**Screening crystals that contain arsenic by density**

The question is which of 10 crystals that contain arsenic comes within 0.07 g/cm³ of a density of 5.38 g/cm³. Calculations with LDA in SIESTA check one candidate at a time.

The mean atomic mass of every candidate is already known:

| candidate | mean atomic mass (u) |
|---|---|
| Ge3As4 (P-43m) | 73.94 |
| Al4AsPN2 (Imm2) | 30.23 |
| Al5B2Sb2As5 (R3m) | 55.33 |
| Ga4InSb3As2 (R3m) | 90.88 |
| AlAs (wurtzite) | 50.95 |
| In3AsP2 (I-4m2) | 80.22 |
| Al4B4Sb5As3 (P3m1) | 61.55 |
| GaSbAs2 (R3m) | 85.33 |
| Ga4InAsP4 (R3m) | 59.25 |
| AlGaSbAs (P3m1) | 73.35 |

Among crystals that contain arsenic, earlier results show that a higher mean atomic mass mostly goes with a higher density. This guides the choice.

1. The candidate Al5B2Sb2As5 goes first and gives 4.34 g/cm³.
2. The result falls short of the target. We move to a higher mean atomic mass and pick Ge3As4 (73.94 u), which gives 5.40 g/cm³.

The result matches the target of 5.38 g/cm³ within the tolerance. This is the crystal the search looks for.